For GeSn3S8 (single layer), the strain along a shortest lattice vector under uniaxial stress is varied until the band gap comes to 1.09 eV, within 0.01 eV. The calculations use PBEsol in GPAW 26.7.0. No settings other than 0, +1, +2 and +3 % can be run.

Run 1, at +3 %: 1.04 eV.

Too low at the extreme setting, so the next run moves inward. At +2 % the result is 1.09 eV. This matches the target within tolerance. Two runs in total.